Finding the biaxial strain in the (110) plane for a set minimum optical phonon frequency in TiN (rock salt)

The task is to find the biaxial strain in the (110) plane that brings the minimum optical phonon frequency of TiN (rock salt) to 476 cm⁻¹, within 4 cm⁻¹. Each run uses PET-OMat-S in UPET. Runs are possible at -1.5, -0.75, +0.75 and +1.5 % only.

A first run at -1.5 % returns 492 cm⁻¹. The first result, from a setting at the end of the range, lies above the target. The remaining settings all lie on one side, and the search picks -0.75 % from them. This run returns 488 cm⁻¹. The last two runs, joined by a straight line, point to about +1.50 %. The search takes +1.5 %, the nearest available, and obtains 450 cm⁻¹. The target lies between the results at -0.75 % and +1.5 %, so the next run uses +0.75 %, which lies between them. It gives 469 cm⁻¹. Between the neighbouring settings -0.75 % and +0.75 % the result passes 476 cm⁻¹, yet neither setting reaches the tolerance. The search reports +0.75 % as the closest, with 469 cm⁻¹, and estimates from a straight line that the target lies at about +0.20 %.